To find the biaxial strain in the (010) plane at which the density of Si3GeSn4 (Pmm2) comes to 4.882 g/cm³, give or take 0.020 g/cm³, I did a series of r2SCAN runs in GPAW 26.7.0. The only settings available for runs are -2.4, -1.2, 0, +1.2 and +2.4 %.

The first run, at 0 %, gives 4.784 g/cm³. The result so far is too low. Since stretching a crystal usually lowers its density, I moved to -2.4 %, which gives 4.951 g/cm³. Drawing a straight line through the last two results puts the target near -1.4 %. So next is -1.2 %, giving 4.869 g/cm³. This lies within the tolerance, which ends the search after three runs.

Here are all the runs described above, in the order I made them.

| strain (%) | density (g/cm³) |
|---|---|
| 0 | 4.784 |
| -2.4 | 4.951 |
| -1.2 | 4.869 |